# Tuning the band gap of SnNCl (P3m1) by strain along [1-100] under uniaxial stress

This search concerned the strain along [1-100] under uniaxial stress needed for SnNCl (P3m1) to reach a band gap of 2.309 eV, within 0.003 eV. The band gap was calculated with GLLB-SC, using GPAW. Prior to these calculations, PBE+D3(BJ) had been used to relax the crystal structures. The calculations were restricted to the settings -3, -2, -1 and 0 %, and no other values were accessible.

A first run was made at 0 % and gave 2.229 eV. At the outermost setting the value was too low. This left the settings on one side only, and of these -1 % was taken next. It gave 2.270 eV. A linear estimate from the last two runs put the target at about -2.0 %, so the next run was made at the nearest available setting, -2 %. It gave 2.299 eV. That step moved towards the target without reaching it, and a run further on, at -3 %, gave 2.315 eV. For -3 % and -2 %, two neighbouring settings, the results enclosed the target of 2.309 eV without either coming within the tolerance. I therefore recorded -3 % as the closest, with 2.315 eV. Along a straight line between the two results, the target was reached at about -2.6 %.